At what share of Ti replaced by Ge does the volume per atom of TiO2 (P6_222) reach 18.6 Å³, to within 0.2 Å³? This is answered with a series of PBEsol calculations in GPAW. Runs are possible at 0, 33.3, 66.7 and 100 % and at no other setting.

Starting at 66.7 % gives a value of 17.9 Å³. Since the value is too low and one run gives no sense of direction, 33.3 % is tried next. The result is 19.0 Å³. As the neighbouring settings 33.3 % and 66.7 % bracket 18.6 Å³ but both miss the tolerance, the search closes without a result. The nearest value is 19.0 Å³, obtained at 33.3 %, and a straight line between the two results meets the target at approximately 45 %.